# Finding the biaxial strain in the (110) plane at which Pt3Sn (Cu3Au type) reaches a chosen density

We wish to determine the biaxial strain in the (110) plane that brings the density of Pt3Sn (Cu3Au type) to 18.449 g/cm³, to within 0.010 g/cm³. The calculations are made in VASP with PBEsol. It should be kept in mind that runs are possible at -2.25, -1.5, -0.75 and 0 % and at no other settings.

The first run, at -1.5 %, gives 18.381 g/cm³. The value so far is too low. We know that stretching a crystal usually lowers its density, so the next setting to try is -2.25 %. It gives 18.455 g/cm³. Since this value is close enough to the target of 18.449 g/cm³, the search is complete. It took two runs.